The task is to determine at which strain along [100] under uniaxial stress the Fermi velocity of TiCoCu2 (Pmmm) comes to 3.026 ×10⁵ m/s within 0.010 ×10⁵ m/s. Each run is a PBE calculation in VASP 6.6.1. The setting cannot be varied freely here, because results can be obtained at -0.75, 0, +0.75 and +1.5 % and at no other values.

We begin at 0 % and obtain 3.176 ×10⁵ m/s. The value is above the target. Since one run alone does not show the direction, we try -0.75 % next and obtain 3.245 ×10⁵ m/s. The straight line through the two latest runs meets the target at about +1.63 %. Taking the nearest available setting, +1.5 %, we find 3.021 ×10⁵ m/s. This is within the tolerance of the target, so the search ends here.